I wanted to find which of 14 crystals of space group C2/m that contain oxygen has a density of 5.1 g/cm³, within 0.2 g/cm³, calculating the density for one candidate at a time with PBEsol in VASP 6.6.1.

The table below lists the mean atomic mass of each candidate, which was already known.

| candidate | mean atomic mass (u) |
|---|---|
| Mg2Sb2O7 | 36.7 |
| K2WO4 | 46.6 |
| Zr2N2O | 45.3 |
| TiGe3O8 | 32.8 |
| K2MgHfO4 | 43.1 |
| NaCu7O4 | 44.3 |
| ZrHf2VO8 | 52.3 |
| Mg3CdO4 | 31.2 |
| Mg2ZnO3 | 27.0 |
| ZrMo2O8 | 37.4 |
| La2YAu3O6 | 87.8 |
| CaH2CClO3 | 17.2 |
| LaAlO3 | 42.8 |
| BaZrAg2O4 | 63.5 |

Earlier results for crystals of space group C2/m that contain oxygen show that those with a higher mean atomic mass mostly have a higher density. I use this to guide the choice. I started with Mg2ZnO3 and obtained 4.7 g/cm³. Since the value falls short of the target, I took Mg3CdO4, whose mean atomic mass is higher at 31.2 u. The result was 5.0 g/cm³. That matches the target of 5.1 g/cm³ within the tolerance, so this is the crystal I was after.